## Search over biaxial strain in the (010) plane for a target density in Zn4Cd2SnPbTe8 (Pm)

At which biaxial strain in the (010) plane does the density of Zn4Cd2SnPbTe8 (Pm) come to 5.606 g/cm³, within 0.020 g/cm³? Calculations with PBE in VASP give the answer. Keep in mind that runs exist for -2.4, -1.2, 0, +1.2 and +2.4 % only.

We start at -2.4 %, which gives 5.789 g/cm³.

At this point the result is too high. It is known that stretching a crystal usually lowers its density. The search therefore continues with 0 %, and the value becomes 5.619 g/cm³. The result lies within the tolerance, and no further runs are needed.